This problem asks for the share of Ge replaced by Sn that brings the density of SiGe (Pmma) to 4.40 g/cm³, within 0.03 g/cm³. Each run is a PBE calculation in the unnamed code. Runs are possible at 0, 25, 50, 75 and 100 %, and at no intermediate or other setting.

At 25 %, the first calculation yields 4.00 g/cm³. As the value falls short of the target and one point gives no direction, a second calculation is carried out at 0 %. It yields 3.81 g/cm³. The straight line through the two most recent results meets the target at roughly 78 %. At 75 %, the nearest setting available, the result is 4.29 g/cm³. Taking the last two runs and assuming a straight line, the target is expected near 92 %. The nearest possible setting is 100 %, and it gives 4.40 g/cm³. This lies within the tolerance of the target value, and no further runs are needed.